**Crystals of space group R3m screened for a wanted density**

We searched 8 crystals of space group R3m for one with a density of 5.171 g/cm³, within 0.200 g/cm³. Each candidate was calculated in turn with PBEsol in VASP. For each candidate, the table gives the known mean atomic mass.

```json
[
  {"candidate": "Al2In3As4N", "mean atomic mass (u)": 71},
  {"candidate": "Co7W3Mo3", "mean atomic mass (u)": 96},
  {"candidate": "Al8SbAsP6", "mean atomic mass (u)": 37},
  {"candidate": "Li2Sc2Te3Se", "mean atomic mass (u)": 71},
  {"candidate": "AuAsPCl", "mean atomic mass (u)": 85},
  {"candidate": "VAuGeC", "mean atomic mass (u)": 83},
  {"candidate": "Cd5TeSe2S2", "mean atomic mass (u)": 91},
  {"candidate": "Au2IBr", "mean atomic mass (u)": 150}
]
```

We guided the choice by a trend seen in earlier results for crystals of space group R3m. Those with a higher mean atomic mass mostly show a higher density.

Co7W3Mo3 was calculated first. It gives 12.960 g/cm³.

The result exceeds the target. Al8SbAsP6, with its lower mean atomic mass of 37 u, gives 2.856 g/cm³.

The value is too low. The next candidate, Al2In3As4N, has a higher mean atomic mass of 71 u and gives 5.066 g/cm³.

Its value matches 5.171 g/cm³ within the tolerance, so this crystal is the one we looked for.